### Tuning the ionisation energy of Si2CN4 (Aea2) by thickness of a film with (100) faces

For Si2CN4 (Aea2), the thickness of a film with (100) faces is sought that gives an ionisation energy of 6.579 eV to within 0.005 eV. Each setting is evaluated with PBE in VASP 6.6.1. Because the runs were restricted to 5.5, 8.3, 11.1 and 13.8 Å, intermediate settings are not considered here.

At 5.5 Å, the initial calculation yields 6.414 eV. Because the opening run at the extreme end of the range already produced a value below the target, the search could move in one direction only. At 8.3 Å the result was 6.505 eV. Since the last step did not go far enough, the setting is moved further in the same direction, to 13.8 Å, where the result is 6.579 eV. That value is acceptable, and the search is complete.